## Identifying a crystal with a prescribed minimum direct gap among crystals that contain zinc

We searched among 10 crystals that contain zinc for one with a minimum direct gap of 1.4 eV, within 0.1 eV, calculating the minimum direct gap with PBE in CP2K for one candidate at a time.

For each candidate, the volume per atom obtained in earlier calculations is given in the table below.

| candidate | structure | volume per atom (Å³) |
|---|---|---|
| ZnSiBi2O6 | R3 | 12.150 |
| Zn2SiSnN4 | Pc | 12.224 |
| MgZn3SeS3 | R3m | 21.939 |
| ZnHgS2 | R3m | 23.534 |
| ZnCdSe2 | P3m1 | 26.872 |
| ZnCdSe2 | P-4m2 | 26.827 |
| MgZnSiSnO6 | R3 | 10.774 |
| ZnCdTeSe | I-4m2 | 29.989 |
| ZnPbTe2 | R3m | 38.313 |
| V2Zn2O7 | C2/m | 13.072 |

Among crystals that contain zinc, earlier results indicate that a larger volume per atom is mostly accompanied by a smaller minimum direct gap. This relation was used to select the next candidate. The search started with ZnPbTe2, whose minimum direct gap comes out as 1.2 eV. This is below the target, so we turned to a crystal with a smaller volume per atom, namely ZnCdTeSe (29.989 Å³), which gives 0.2 eV. The value for ZnCdTeSe departs further from the target, against the expected trend, so the volume per atom evidently does not determine the outcome on its own. We nevertheless continued the search. As the value lies below the target, the search continued with MgZn3SeS3, which has a smaller volume per atom of 21.939 Å³ and gives 1.5 eV. This candidate is accordingly the crystal in question, which brought the search to an end.